### Finding a target density among crystals that contain ruthenium

The task is to find, among 13 crystals that contain ruthenium, a crystal with a density of 9.75 g/cm³, within 0.20 g/cm³. Candidates are calculated one after another with PBE in VASP. The table below lists the candidates together with their mean atomic mass, which is already known.

| candidate | mean atomic mass (u) |
|---|---|
| AlCuRu (I4mm) | 63.87 |
| SmRuSi (P4/nmm) | 93.17 |
| RuWN2 (P4/mmm) | 78.23 |
| TiTaNb5Ru7 (Amm2) | 100.06 |
| NbAl2Ru3 (P-3m1) | 75.01 |
| PdRuSi2 (Pmc2_1) | 65.91 |
| CoRuSn2 (P2_1) | 99.36 |
| PdRuSi (P-62m) | 78.52 |
| TiNbAl4CuRu (P-4m2) | 51.66 |
| LiLaRu2O6 (P4/mmm) | 44.40 |
| K2TlRuF6 (Fm-3m) | 49.76 |
| Ni3RuSi8 (P4/mmm) | 41.82 |
| ZrHfRuN3 (P2_1/m) | 68.80 |

The choice is guided by earlier results for crystals that contain ruthenium, which show that those with a higher mean atomic mass mostly have a higher density.

For PdRuSi, taken first, the result is 9.19 g/cm³.

Since the value lies below the target, SmRuSi follows, with its higher mean atomic mass of 93.17 u. It yields 7.53 g/cm³.

This departs from the rule of thumb: SmRuSi lies further from the target. The mean atomic mass is thus not the only factor, and the search proceeds. Since the value lies below the target, TiTaNb5Ru7 follows, with its higher mean atomic mass of 100.06 u. It yields 10.50 g/cm³.

The last two results indicate, by a linear estimate, a mean atomic mass of roughly 98.32 u. Among those left, CoRuSn2 with 99.36 u is nearest, and its result is 9.75 g/cm³.

The result falls within the tolerance, and the search among the crystals stops here after four runs.